Among 10 films with (010) faces that contain nitrogen, one with an ionisation energy of 5.2 eV, within 0.1 eV, is sought. The ionisation energy is obtained with PBEsol in Quantum ESPRESSO, one candidate per run.

The following values of the band gap come from earlier calculations on the candidates.

```
candidate           crystal structure                     film  band gap (eV)
Al4Ga3In2N9(010)                    –  14 Å, In at the surface           0.31
Zr3Si3Br2N6F4(010)                  –   7 Å, Br at the surface           2.77
AlBPN(010)                         Cm                    6.1 Å           1.21
AlBN2(010)                     Pmc2_1                    5.0 Å           1.84
NbNO(010)                      P2_1/c                    5.0 Å           0.92
Sc3AlN4(010)                     C2/m                    4.6 Å           0.35
Al2GaInN4(010)                     Cm                    6.4 Å           1.60
GaAl3N4(010)                       Cm                    4.7 Å           1.83
Al2GaN3(010)                     Imm2                    4.7 Å           1.52
Sc4InN5(010)                     Immm                    4.5 Å           0.99
```

Among films with (010) faces that contain nitrogen, a larger band gap has mostly gone with a higher ionisation energy in earlier results. The choice of candidates follows this trend.

The first calculation, for Zr3Si3Br2N6F4(010), yields an ionisation energy of 5.8 eV. Since the value is above the target, a crystal with a smaller band gap is chosen next. This is AlBN2(010) (1.84 eV), which gives 5.2 eV. The value falls inside the tolerance. This is the crystal the search was for.